The in-plane stress of SiGe3 (R3m) as a function of biaxial strain in the (11-20) plane

Calculations with Tersoff, run in LAMMPS, were set up to find the biaxial strain in the (11-20) plane at which the in-plane stress of SiGe3 (R3m) reached −3.864 GPa, give or take 0.500 GPa. Only a fixed set of settings was available for the simulations: -2.4, -1.2, +1.2 and +2.4 %.

The first run, at +1.2 %, gave 2.109 GPa. The value so far was too high. Since more stretching needs more tensile stress, the next run used −2.4 %, which gave −4.823 GPa.

Since −2.4 % and +1.2 % bracketed the target, −1.2 % was tried next and gave −2.309 GPa. The search ended without a match. Between −2.4 % and −1.2 %, adjacent in the list of settings, the result passed through −3.864 GPa, but neither run was close enough. The nearer result belonged to −2.4 %, at −4.823 GPa. Drawing a straight line between the two suggested the target would be reached at roughly −1.9 %.